The task is to find the share of Sn replaced by Ge at which SnO2 (rutile) has a longitudinal speed of sound of 6.907 km/s, within 0.060 km/s, using PBEsol in VASP. Calculations are available only at the following settings: 25, 50, 75 and 100 %.

At 100 %, the first run yields 8.136 km/s. Because the first setting lay at the limit of the range and the value came out too high, only one side is left to search. The run at 75 % gives 7.549 km/s. A linear estimate from the last two runs points to about 48 %. The closest setting available is 50 %, which gives 7.077 km/s.

Moving further in the same direction, the run at 25 % gives 6.866 km/s. The result meets the target of 6.907 km/s within the tolerance, so no further run is needed. The search took four runs. Between the runs, an interpolated value of exactly 6.907 km/s lies at about 29.9 %.